## Selecting one of the crystals that contain scandium by its band gap

Among 12 crystals that contain scandium, one was sought whose band gap came to 0.9 eV, to within 0.1 eV. The candidates were calculated one by one with PBEsol, using GPAW.

Earlier calculations had already given the mean nearest-neighbour distance for every candidate. These values are collected below.

```
candidate    structure  mean nearest-neighbour distance (Å)
Sc2AlN3           C2/c                                2.126
Sc2Zn2CdPt        Amm2                                2.683
Sc2GaInS6        P-6m2                                2.487
ScAlN2            Pmmn                                2.077
YSc3In2N6         C2/m                                2.260
ScGe3H3O6          R3m                                1.424
ScPt3       Cu3Au type                                2.796
ScAl2BiO6        I-42m                                1.969
ScTaFe            Fmmm                                2.585
YSc2In3N6         C2/m                                2.265
YScGaN3           P3m1                                2.239
ScMn3S4           R-3m                                2.536
```

Previous results had indicated that, among crystals that contain scandium, a larger mean nearest-neighbour distance usually meant a smaller band gap, and candidates were chosen with this in view. The first crystal calculated was ScMn3S4. Its band gap came out at 0.0 eV. This was too low, so a crystal with a smaller mean nearest-neighbour distance was taken next: ScAlN2, whose mean nearest-neighbour distance was 2.077 Å. It gave 0.8 eV. This crystal matched the target, and the search was complete after two runs.